Using CP2K with PBE, we search for the biaxial strain in the (001) plane that gives NbC (rock salt) a volume per atom of 11.54 Å³, accepting any result within 0.02 Å³ of this value. Runs are available at -0.8, 0, +0.8 and +1.6 % and at no other setting.

A first calculation at -0.8 % gives a value of 11.23 Å³.

As the current result is too low and stretching a crystal usually gives it more volume, the search continues on the side this indicates, with +0.8 %. That run gives 11.53 Å³. Since this falls inside the tolerance, the search ends, after two runs in total.